# Determination of the strain along [110] under uniaxial stress required for a target mean nearest-neighbour distance in InP (zinc blende)

Calculations at the PBEsol level with GPAW were used to find the strain along [110] under uniaxial stress for which the mean nearest-neighbour distance of InP (zinc blende) equals 2.538 Å to within 0.001 Å. The search is limited to the values -1.5, -1, -0.5 and 0 %, at which calculations can be performed.

The first calculation, performed at 0 %, yielded 2.542 Å.

The value obtained so far was too high. Since stretching a crystal usually moves its atoms apart, the search moved to -0.5 %, which gave 2.538 Å. Agreement within the tolerance was thereby reached after two runs, and the search was ended.